We want to find the strain along [100] under uniaxial stress at which VNiPt (Imm2) has a density of states near the Fermi level of 0.845 states/eV per atom, give or take 0.004 states/eV per atom. To get there we run PBE calculations in CP2K 2026.2. The list of possible settings is short: -2, -1, 0, +1 and +2 %. Nothing outside that list can be run.

The first run is at +2 %, and it gives 0.874 states/eV per atom. Starting at the edge of the available settings gave a value above what we want. Nothing lies past that edge, so the search can only continue inward, with 0 %. That run gives 0.835 states/eV per atom. Now the target is bracketed by 0 % and +2 %. The next run is at +1 %, in between, and it gives 0.857 states/eV per atom. There is no setting left to try. Between 0 % and +1 %, which are neighbours, the result passes 0.845 states/eV per atom, but both runs fall outside the tolerance. We report 0 % as the closest, with 0.835 states/eV per atom, and note that a straight line between the two results gives about +0.5 %.